## Candidates among crystals that contain germanium with a prescribed volume per atom

Among 15 crystals that contain germanium, one with a volume per atom of 13.853 Å³, within 0.600 Å³, was searched for by calculating candidates one by one with PET-OMAD-S in UPET. Each candidate's mean atomic mass, known in advance, appears in the table below.

| candidate | mean atomic mass (u) |
|---|---|
| Al2Ga2GeO8 (C2/m) | 30 |
| Ta2SiGe3 (C2) | 101 |
| Ti3V3GaGe (R3) | 55 |
| Zn3Pt4Ge3 (P2/m) | 119 |
| Si4Ge3Sn (P-43m) | 56 |
| ZrHfSiGe (Pmm2) | 93 |
| GePb2Se3 (P-3m1) | 121 |
| Sc2GeTe2Se2 (Pmm2) | 82 |
| Nb3Co3Si2GeSn (Pm) | 70 |
| SiGeC (P3m1) | 38 |
| Ti2SiGe (Pmmm) | 49 |
| BaGe (Cmcm) | 105 |
| Ge4SnSe4S (C2/m) | 76 |
| Pt8Si7Ge (Cm) | 114 |
| GeSn (wurtzite) | 96 |

Guided by earlier results for crystals that contain germanium, candidates were chosen on the basis that a higher mean atomic mass mostly goes with a larger volume per atom among them.

We began with Pt8Si7Ge, whose volume per atom comes out as 15.033 Å³.

With the value above the target, we turned to BaGe, whose mean atomic mass is lower at 105 u, giving 31.891 Å³.

Moving away from the target, the result of BaGe shows that the mean atomic mass is not the only relevant factor. We continued with further candidates. Being too high, the value calls for a lower mean atomic mass. For Al2Ga2GeO8, with 30 u, the result is 10.318 Å³.

Assuming a linear relation between the last two points, the target corresponds to a mean atomic mass of roughly 42 u. Among the candidates left, SiGeC is closest at 38 u, and it yields 13.973 Å³.

Since its value matches the target of 13.853 Å³ within the tolerance, this crystal is the one that was looked for.